The density of states near the Fermi level of Sc2Co (I4/mcm) depends on the thickness of a film with (101) faces. The aim is a value of 1.197 states/eV per atom, within 0.004 states/eV per atom. The runs use PBE in VASP 6.6.1. Calculations are available only at 4.2, 6.3, 8.4 and 10.5 Å.

Run 1 is at 8.4 Å and gives 1.209 states/eV per atom. The target is lower than this. To learn which way to go, a second run is made at 6.3 Å. It yields 1.196 states/eV per atom. The result matches the target of 1.197 states/eV per atom within the tolerance. No further run is needed.